The question is at which strain along [001] under uniaxial stress the density of Ba2LuCu3O6 (P4/mmm) reaches 6.91 g/cm³, within 0.01 g/cm³. I answered it with r2SCAN calculations in VASP. The runs are limited to 0, +0.8, +1.6 and +2.4 %.

I started at 0 %. That gives 6.99 g/cm³.

The current value is too high. The relevant fact here is that stretching a crystal usually lowers its density. Following it, the next setting is +0.8 %. That run gives 6.95 g/cm³.

A straight line through the last two runs reaches the target at about +1.60 %. The nearest available setting is +1.6 %, which gives 6.91 g/cm³.

That is within the tolerance, so the search stops here.

Here are all the runs, in the order I made them.

```
strain (%),density (g/cm³)
0,6.99
0.8,6.95
1.6,6.91
```